Tuning the mean nearest-neighbour distance of GaIn3Se3S (P3m1) by biaxial strain in the (0001) plane

The question here is at which biaxial strain in the (0001) plane the mean nearest-neighbour distance of GaIn3Se3S (P3m1) comes within 0.0020 Å of 2.5748 Å. I answered it with PET-OMat-S+D3(BJ) calculations in UPET. I can only run the calculation at the following settings: -4.5, -3, -1.5 and 0 %.

A first calculation at 0 % gives 2.5882 Å. The current value is too high. From physics, stretching a crystal usually moves its atoms apart. The next setting is therefore -1.5 %, and there the value is 2.5742 Å. The result meets the target of 2.5748 Å within the tolerance, so the search ends after two runs.